**Search over biaxial strain in the (001) plane for a target density in Cs2LiSbI6 (Fm-3m)**

At which biaxial strain in the (001) plane does the density of Cs2LiSbI6 (Fm-3m) reach 4.351 g/cm³, within 0.008 g/cm³? Calculations with r2SCAN in the unnamed plane-wave code answer this question. Calculations can only be run at -1.5, -0.75, 0, +0.75 and +1.5 %.

Starting at −0.75 %, the calculation yields 4.472 g/cm³.

Because stretching a crystal usually lowers its density, a value that is too high calls for a move toward 0 %. The run there gives 4.433 g/cm³.

The last two runs, joined by a straight line, point to about +1.58 %. Taking the nearest setting, +1.5 %, gives 4.355 g/cm³.

This lies within the tolerance, and the search ends here.